The task: find the biaxial strain in the (001) plane at which Sr2CaF6 (Immm) has a minimum direct gap of 7.122 eV, give or take 0.010 eV. Each trial is a PBE calculation run in VASP 6.6.1. A relaxation with PBEsol provided the crystal structures for these calculations. For this exercise, a calculation can be done at 0, +1.2, +2.4 and +3.6 %, but not in between or beyond these values.

Our first try is at +3.6 %, and it comes out at 6.929 eV.

We began at one end of the range and got a value below the target. The search can only continue in one direction now. Trying +1.2 % gives 7.128 eV.

That is within the tolerance of the target, so no further runs are needed.

Interpolated between the calculated points, the exact value of 7.122 eV falls near +1.27 %.